### Step by step: screening crystals that contain ruthenium for their mean nearest-neighbour distance

We want to find, among 12 crystals that contain ruthenium, a crystal with a mean nearest-neighbour distance of 2.430 Å, allowing 0.020 Å either way. The mean nearest-neighbour distance is calculated for one candidate after another with PBEsol in VASP.

We already have the mean atomic mass for all the candidates, as listed here.

| candidate | mean atomic mass (u) |
|---|---|
| NiAg2Ru (Heusler) | 93.9 |
| Ru3W (Pmmm) | 121.8 |
| NbRuPb2O6 (I4/m) | 70.4 |
| TiNbRu2O8 (P2/m) | 39.2 |
| Co2RuSi3 (P4/mmm) | 50.5 |
| NbCo2Ru (Pmm2) | 78.0 |
| Al3Cu2Ru5 (P2/m) | 71.3 |
| AlNiRu2 (F-43m) | 72.0 |
| Sr2ZrRuO6 (I4/m) | 46.4 |
| MnRu2Sn (Heusler) | 93.9 |
| AlCoRu (Cmcm) | 62.3 |
| Ti5Al10Ru (P4mm) | 38.1 |

For crystals that contain ruthenium, earlier results suggest that a higher mean atomic mass usually goes with a larger mean nearest-neighbour distance. This helps us decide which candidate to try.

The first candidate is Al3Cu2Ru5, and its mean nearest-neighbour distance comes out as 2.543 Å. Too high. The next candidate should have a lower mean atomic mass, so we take AlCoRu, at 62.3 u, and get 2.450 Å. This lies within the tolerance, so the search ends with this crystal.